**Finding the pressure that gives InP (zinc blende) a chosen minimum direct gap**

At which pressure does the minimum direct gap of InP (zinc blende) equal 0.75 eV, within 0.03 eV? Calculations with PBEsol in Quantum ESPRESSO settle it. Settings are fixed in advance. They are 0, 2, 4 and 6 GPa, and runs are possible at these only.

At 0 GPa, the first calculation gives 0.56 eV. No setting lies past the one used first. That first value was too low. The search can therefore move in one direction only. It moves to 2 GPa, which gives 0.70 eV. The change helped but was not enough. A run further on, at 4 GPa, gives 0.83 eV. No setting meets the target. Its value, 0.75 eV, falls between the results for 2 GPa and 4 GPa. These two settings are neighbours. Both miss by more than the tolerance. 2 GPa comes closest, with 0.70 eV. Linear interpolation puts the target at about 2.8 GPa.